Candidates among crystals of space group C2/m for a wanted mean nearest-neighbour distance

I looked for a mean nearest-neighbour distance of 2.105 Å, within 0.030 Å, among 13 crystals of space group C2/m. Each candidate was calculated in turn, using r2SCAN+D3(BJ)-ATM in the unnamed plane-wave code. Each candidate's mean atomic mass was already available:

| candidate | mean atomic mass (u) |
|---|---|
| Ba2TaBiO6 | 76.06 |
| CaC2 | 21.37 |
| H4SeC9N2 | 13.69 |
| CuSbCl4 | 54.52 |
| MgCdCl4 | 46.42 |
| GaInAu2O4 | 80.31 |
| TaAlO4 | 45.32 |
| AlCl3 | 33.33 |
| Y2ScInN4 | 49.20 |
| VWS4 | 60.50 |
| Y2InCu3O6 | 48.27 |
| YScGa6N8 | 41.52 |
| MgZnO2 | 30.42 |

For crystals of space group C2/m, earlier results show a clear trend. A higher mean atomic mass usually means a larger mean nearest-neighbour distance. So I picked candidates with that in mind.

I started with MgCdCl4, which gave 2.536 Å.

The value was too high, so the next candidate needed a lower mean atomic mass. CaC2 has 21.37 u. Its result was 1.684 Å.

A straight line through the last two results puts the target at a mean atomic mass of about 33.75 u. Of those left, AlCl3 comes nearest, at 33.33 u. It gave 2.322 Å.

From the last two results, a linear estimate suggests a mean atomic mass of about 29.26 u. So I ran MgZnO2, whose mean atomic mass of 30.42 u is closest. That gave 2.102 Å.

That matches 2.105 Å within the tolerance. This is the one. It took four runs.